The question was at which biaxial strain in the (0001) plane the in-plane stress of ScAuO2 (P6_3/mmc) would reach 0.78 GPa, within 0.20 GPa. Calculations with PET-OMat-S in UPET 0.3.1 were used to answer it. Only the settings -1, -0.5, +0.5 and +1 % were open to calculation.

The first run, at -1 %, gave -1.94 GPa.

The current result was too low. As more stretching needs more tensile stress, the setting was moved to -0.5 %, where the value came out at -0.92 GPa.

A straight line through the two most recent runs met the target at roughly +0.33 %. Since +0.5 % was the nearest available setting, it was taken next. It gave 0.86 GPa.

It fell within the tolerance, so the search stopped at this point.